The question is which pressure gives NaYS2 (R-3m) a density of 3.44 g/cm³, within a tolerance of 0.01 g/cm³. Each step is a calculation with PBEsol, carried out in VASP. Because runs can only be performed at 0, 0.5, 1 and 2 GPa, the question comes down to choosing among these settings.

Starting at 0.5 GPa, the calculation returns 3.35 g/cm³. It is known that pressure raises the density. Since the value found so far is too low, the search shifts accordingly to 1 GPa, where the result is 3.38 g/cm³. A linear estimate from the last two runs points to roughly 2.00 GPa, so the next run uses the nearest available setting, 2 GPa, and yields 3.44 g/cm³. This is within the tolerance of the target value, so no further runs are needed.